# Which biaxial strain in the (10-10) plane puts the mean nearest-neighbour distance of AlIn2N3 (P3m1) where we want it

The question is at which biaxial strain in the (10-10) plane the mean nearest-neighbour distance of AlIn2N3 (P3m1) reaches 2.034 Å, within 0.002 Å. I answered it with PBEsol calculations in VASP 6.6.1. You can't pick an arbitrary value here. Runs are possible only at -2, -1, 0, +1 and +2 %.

A first calculation at 0 % comes out at 2.026 Å. The value so far is too low. Since stretching a crystal usually moves its atoms apart, the next setting to try is +2 %, and that gives 2.041 Å. Drawing a straight line through the last two points puts the target near +1.1 %. The closest setting I can use is +1 %, and it gives 2.033 Å. That is within the tolerance, so the search stops here.